Calculations with PBEsol in Quantum ESPRESSO 7.5 are used to find the biaxial strain in the (10-10) plane at which the strain normal to the plane of Ta4MoC5 (R-3m) equals 1.0 % within 0.1 %. The choice is limited to -1.5, -0.75, +0.75 and +1.5 %, since calculations are possible at these settings and at no others.

The search begins at -0.75 %, with a result of 0.5 %. It is known that a crystal that is stretched in a plane usually gets thinner across it. Because the current value is too low, the next run used -1.5 % and obtained 1.0 %. That result is within the tolerance, and the search stops after two runs.